# Screening crystals that contain tantalum for a target formation energy

The candidates are 10 crystals that contain tantalum. The goal is a formation energy of -0.7885 eV/atom, within 0.0300 eV/atom. Each candidate is calculated separately with r2SCAN-L in VASP 6.6.1.

Earlier calculations provide the starting data. The table lists the volume per atom for each candidate.

```
candidate          volume per atom (Å³)
TiTaCN (Pmm2)                     10.84
TiTaMo4 (Cmmm)                    16.17
TiTa2Si2 (P4/mbm)                 15.39
Ti3TaC4 (Pm-3m)                   10.45
Ta2NbMo3 (P4/mmm)                 16.81
TaAg2Pt2 (Cm)                     16.55
TaVGe (I4/mmm)                    16.35
TaAl5 (R32)                       15.83
TaV3C4 (Pm-3m)                     9.68
HfTa2SiC4 (P3m1)                  13.60
```

Earlier results for crystals that contain tantalum show that those with a larger volume per atom mostly have a higher formation energy. This guides the choice of candidates.

1. Candidate one is TiTaMo4. It yields -0.1676 eV/atom.
2. The value exceeds the target. A crystal with a smaller volume per atom is chosen next: TiTaCN, at 10.84 Å³. It gives -0.7907 eV/atom.

This crystal meets the tolerance. The search among candidates is complete.